Crystals of space group Cmcm: selection of a crystal with a given formation energy

The aim is to identify which of 12 crystals of space group Cmcm has a formation energy of -3.465 eV/atom, within 0.100 eV/atom. The formation energy is calculated for one candidate at a time with LAK in VASP. The mean atomic mass of each candidate is already known and is listed below.

\begin{tabular}{lr}
\hline
candidate & mean atomic mass (u) \\
\hline
BiPS4 & 61.4 \\
MgTi2O5 & 25.0 \\
CaTi2PbO6 & 43.9 \\
MgZr2O5 & 35.8 \\
TlPbI3 & 158.5 \\
SrCaTi2O6 & 31.9 \\
CsPbI3 & 144.2 \\
MgHf2O5 & 57.7 \\
Li4SiO4 & 13.3 \\
BiPO4 & 50.7 \\
BiPSe4 & 92.6 \\
BaCaTi2O6 & 36.9 \\
\hline
\end{tabular}

Earlier results for crystals of space group Cmcm show that those with a higher mean atomic mass mostly have a higher formation energy. This is used to guide the choice of candidates.

1. MgZr2O5 was calculated first and yielded -3.586 eV/atom.
2. To bring the value up, the next pick had a higher mean atomic mass. It was BaCaTi2O6, whose mean atomic mass was 36.9 u, and the result was -3.423 eV/atom.

This crystal reproduces -3.465 eV/atom within the tolerance and is therefore the one that was looked for.